## Screening crystals of space group R3m for a target Fermi velocity

Our goal is a crystal with a Fermi velocity of 3.5 ×10⁵ m/s, within 0.1 ×10⁵ m/s, among 8 crystals of space group R3m. With AM05 in SIESTA, we calculate one candidate at a time until we find one. For every candidate the mean nearest-neighbour distance is known from earlier calculations, and the table below summarises these values.

```
candidate	mean nearest-neighbour distance (Å)
CoPdSO	2.0221
AuSbAsCl	2.7534
SnPbBiP	2.7944
NaTiBrN	2.3650
CuBiTe2	2.7291
InTe3	3.0584
AuSbAsBr	2.7886
AuSbAsI	2.8540
```

Earlier results for crystals of space group R3m show that those with a larger mean nearest-neighbour distance mostly have a higher Fermi velocity, and we use this to guide the choice of candidates. The first candidate is AuSbAsBr, and the calculation gives 5.3 ×10⁵ m/s. The result lies above the target. Following the rule of thumb, we pick a crystal whose mean nearest-neighbour distance is smaller, namely NaTiBrN (2.3650 Å), and obtain 1.5 ×10⁵ m/s. That falls short of the target, so we move to CuBiTe2, which has a larger mean nearest-neighbour distance of 2.7291 Å. The calculation gives 3.5 ×10⁵ m/s. With this result the search is over, because this crystal is the one being sought.